A screen of crystals of space group I-42m for a given formation energy

The aim is to find, among 9 crystals of space group I-42m, one with a formation energy of −3.37 eV/atom (tolerance 0.10 eV/atom). Candidates are calculated one by one using r2SCAN in the unnamed code.

The table below lists the volume per atom of each candidate, taken from earlier calculations.

| candidate | volume per atom (Å³) |
|---|---|
| Na3PO4 | 13.49 |
| ZnAu2GeS4 | 21.15 |
| MgAg2GeTe4 | 32.01 |
| LaYAl2O6 | 10.52 |
| KScHf2O6 | 12.63 |
| Be2InCuS4 | 17.61 |
| AlGaIn2Se4 | 26.07 |
| Sc2CuAgS4 | 22.34 |
| Mg2AlAgSe4 | 25.47 |

For crystals of space group I-42m, earlier results link a larger volume per atom to a higher formation energy in most cases, so candidates were chosen with this in mind.

1. The first candidate is LaYAl2O6, with a formation energy of −3.60 eV/atom.
2. Too low. Moving to a larger volume per atom, the search takes KScHf2O6, at 12.63 Å³, which returns −3.36 eV/atom.

This crystal is therefore the one sought, and the search ends here.